We sought the biaxial strain in the (11-20) plane at which the band gap of ZnTe (wurtzite) reaches 0.770 eV, within 0.020 eV, using AM05 calculations in VASP 6.6.1. For the geometries, we relied on an earlier relaxation with HSE06. Only the settings -3, -1.5, 0, +1.5 and +3 % are accessible in the present set of runs.

Our initial setting of 0 % gives 1.163 eV. The value exceeds the target, and with a single run the direction is unknown. At -1.5 %, a second calculation gives 1.224 eV. The last step went the wrong way, so the next run was made on the other side, at +3 %. It gives 0.777 eV. Since this result is within the tolerance, no further runs were needed. In total, the search took three runs.